### Looking through crystals of three elements for a given density

We have 13 crystals of three elements and want one whose density is 6.5 g/cm³, plus or minus 0.3 g/cm³. One candidate at a time, we calculate it with PBE in VASP 6.6.1.

We start with the mean atomic mass, which is known for all of them.

```
candidate  structure  mean atomic mass (u)
CaTl2H2        P-3m1                  90.2
BiSb2O2       P6/mmm                  96.9
CeHf3O8       P4/mmm                  67.0
In5Mo2Te      P6/mmm                 111.7
Ga2SeS3          R3m                  52.4
Al3FeCo2      P4/mmm                  42.4
Na3AlO3         R-3m                  20.6
NbSiO4          Amm2                  30.8
Mg3CdSe4      Pmn2_1                  62.7
Li2AlO2        P-3m1                  14.6
Zr3MoF         Pm-3m                  77.7
GeSb3O2       P4/mmm                  78.3
Cu6Au9Ru5         P1                 133.0
```

The choice is guided by earlier results for crystals of three elements, in which a higher mean atomic mass mostly came with a higher density. Let's begin with Ga2SeS3. Its density is 3.3 g/cm³. The value is below the target, so we move to CaTl2H2, with its higher mean atomic mass of 90.2 u. It gives 6.5 g/cm³. This result falls within the tolerance, which makes this crystal the one being looked for.